## Finding a wanted volume per atom among crystals of space group Cmmm

This section looks for a volume per atom of 26.722 Å³ among 13 crystals of space group Cmmm, with a tolerance of 0.500 Å³. Calculations use PBEsol in VASP and are done one by one. We already have the mean atomic mass for every candidate, as follows.

```json
[
  {"candidate": "TiNi2RuSi8", "mean atomic mass (u)": 40.92},
  {"candidate": "MgIn3", "mean atomic mass (u)": 92.19},
  {"candidate": "RuPbO4", "mean atomic mass (u)": 62.04},
  {"candidate": "MoTe2O9", "mean atomic mass (u)": 41.26},
  {"candidate": "ZrNbSi2N4", "mean atomic mass (u)": 37.04},
  {"candidate": "ZnCdH2F2", "mean atomic mass (u)": 36.30},
  {"candidate": "Mn2GaB2", "mean atomic mass (u)": 40.24},
  {"candidate": "Lu2Co5RuB4", "mean atomic mass (u)": 65.74},
  {"candidate": "Y3GaN4", "mean atomic mass (u)": 49.06},
  {"candidate": "Al5CoNi4", "mean atomic mass (u)": 42.86},
  {"candidate": "AlCuF4", "mean atomic mass (u)": 27.75},
  {"candidate": "WMoSi4", "mean atomic mass (u)": 65.36},
  {"candidate": "Ge3SnTe4", "mean atomic mass (u)": 105.88}
]
```

Earlier results for crystals of space group Cmmm show that those with a higher mean atomic mass mostly have a larger volume per atom. This guides the choice.

ZrNbSi2N4 is calculated first. The volume per atom is 10.652 Å³. Too low. Next is Ge3SnTe4, whose mean atomic mass is higher at 105.88 u. The result is 27.019 Å³. Ge3SnTe4 satisfies the target with 27.019 Å³. The search ends after two runs.